Among 15 crystals that contain scandium, the workflow seeks one with an effective hole mass within 0.100 mₑ of 1.106 mₑ, calculating the effective hole mass with PBE in SIESTA 5.4.2 for one candidate at a time. Geometries were relaxed with PBEsol in a preceding step. The following minimum direct gaps come from earlier calculations on the candidates.

```
candidate            minimum direct gap (eV)
Sc2AlBiO6 (Cm)                         2.272
Sc2ZrPbO6 (R32)                        2.341
YSc2Ga3N6 (Cm)                         1.123
La2YScO6 (P3m1)                        3.742
LaScO3 (I4/mcm)                        3.292
Rb2ScAgCl6 (P4/mmm)                    2.206
Sc2CuAgCl8 (P-4)                       2.398
YSc2Al3N6 (Cm)                         1.215
ScZn2Al3O8 (R-3m)                      3.773
NaScZn4N4 (P2/m)                       0.998
CsKScAgCl6 (P4/nmm)                    3.212
LaSc2InO6 (R32)                        2.312
MgSc4ZnO8 (F-43m)                      3.694
Y2ScInN4 (R3m)                         1.487
LaScZnO4 (I4mm)                        1.690
```

Within crystals that contain scandium, candidates with a larger minimum direct gap have mostly shown a larger effective hole mass in earlier results, which directs the selection.

The search starts with LaScZnO4, whose effective hole mass comes out as 0.705 mₑ. Next, with a larger minimum direct gap: Rb2ScAgCl6 (2.206 eV), giving 0.804 mₑ. Since the value is too low, the next candidate is Sc2CuAgCl8, whose minimum direct gap is larger (2.398 eV). Result: 5.545 mₑ. From a straight line through the last two runs, the target lies near a minimum direct gap of 2.218 eV. Sc2AlBiO6 (2.272 eV) is nearest among the rest and gives 1.176 mₑ. This crystal is the one sought, and the search ends.